The question is which strain along [1-100] under uniaxial stress brings the minimum direct gap of Ga3AlAs4 (R3m) to 0.44 eV, with a tolerance of 0.02 eV. It is answered with PBEsol calculations in Quantum ESPRESSO 7.5. No runs can be made at settings other than 0, +1.5, +3 and +4.5 %.

The initial run is at 0 %. It gives 0.63 eV. The first run used the setting at one end of the range. Its value was too high. Only settings on one side are left, so +3 % is next. It gives 0.39 eV. Runs at 0 % and +3 % lie on either side of the target, so +1.5 % is tried in between, giving 0.51 eV. None of the available settings reaches 0.44 eV within the tolerance. The target lies between the results of the adjacent settings +1.5 % and +3 %, and +3 % is the closer of the two at 0.39 eV. Linear interpolation gives an estimate of about +2.4 %.